At which biaxial strain in the (0001) plane does the volume per atom of Ga2PN (P3m1) come to 15.08 Å³, within a tolerance of 0.02 Å³? To answer this, a series of LDA calculations was run in SIESTA. Calculations are available only at -1.5, -1, -0.5 and 0 %, so the answer can be given only in terms of these settings.

The search begins at 0 %, where the calculation yields 15.32 Å³.

It is established that stretching a crystal usually gives it more volume. As the value found up to this point is too high, the search continued at -0.5 %, where the calculation gave 15.20 Å³.

Drawing a straight line through the two most recent runs places the target at roughly -1.00 %, so the next run is made at the nearest available setting, -1 %, and gives 15.08 Å³.

Since this agrees with the target of 15.08 Å³ within the tolerance, no further runs are needed.